The target is a work function of 3.78 eV ± 0.04 eV. Among 14 films with (010) faces that contain silicon, candidates are calculated one by one using PBE (Quantum ESPRESSO). Previously calculated mean nearest-neighbour distances for all candidates are as follows.

| candidate | crystal structure | film | mean nearest-neighbour distance (Å) |
|---|---|---|---|
| NiPtSiGe(010) | P2_1/m | 5.3 Å | 2.3284 |
| PdSi(010) | Pnma | 5.2 Å | 2.4104 |
| NiSi(010) | Pmmn | 8.2 Å | 2.3207 |
| CoNiSiGe(010) | Pmn2_1 | 5.3 Å | 2.3461 |
| TiTaSiGe(010) | Cm | 5.3 Å | 2.5152 |
| TiSi(010) | Pnma | 5.5 Å | 2.4497 |
| ZrPtSi(010) | Pnma | 3.9 Å | 2.5745 |
| TiSiGe(010) | Imm2 | 5.2 Å | 2.6524 |
| WMoSi2Ge2(010) | Cmmm | 4.0 Å | 2.5623 |
| CoAuSi2(010) | Pmn2_1 | 5.5 Å | 2.3314 |
| Zr3Ru2WSi3(010) | Amm2 | 11.9 Å | 2.5757 |
| MoSi2C3(010) | Imm2 | 14.5 Å | 1.8707 |
| ZrHfSi2(010) | Pmc2_1 | 5.3 Å | 2.5670 |
| ZrTiSi2(010) | Pmc2_1 | 10.4 Å | 2.5250 |

Previous results for films with (010) faces that contain silicon establish a tendency for the work function to be smaller where the mean nearest-neighbour distance is larger. The search makes use of this.

The first candidate, MoSi2C3(010), gives a work function of 5.21 eV.

The next candidate, ZrTiSi2(010), has a larger mean nearest-neighbour distance of 2.5250 Å, chosen because the last result was too high. Its result is 3.76 eV.

With this result, the crystal matching the target of 3.78 eV is found.